## Finding the biaxial strain in the (11-20) plane at which PtRu (WC type) reached the density we wanted

We used UPET with PET-OMat-S to work out which biaxial strain in the (11-20) plane gave PtRu (WC type) a density of 16.81 g/cm³, allowing 0.04 g/cm³ either way. Only the settings -3, -1.5, 0, +1.5 and +3 % are admissible for the calculations.

We started at −1.5 % and got 16.93 g/cm³. Since stretching a crystal usually lowers its density, and our value was too high, we went to 0 % next. It came out at 16.73 g/cm³. The target, 16.81 g/cm³, fell between the results for −1.5 % and 0 %, two settings right next to each other. Neither result was close enough, so the search stopped there. The best we had was 0 %, at 16.73 g/cm³. Interpolating linearly, we estimated that the target lay at about −0.6 %.